Which strain along [100] under uniaxial stress gives HfMoO5 (Pm) the volume per atom we want?

The task is to find the strain along [100] under uniaxial stress at which HfMoO5 (Pm) has a volume per atom of 13.815 Å³, within 0.020 Å³. I use PBE in CP2K for the calculations. I can only run the calculations at -3, -1.5, 0, +1.5 and +3 %, so the answer must be picked from these settings.

Starting at 0 %, I obtain 13.919 Å³.

The current result is too high. I use the fact that stretching a crystal usually gives it more volume to choose the side, and run -1.5 %. The result is 13.817 Å³.

This is within the tolerance of the target, so I stop here after two runs.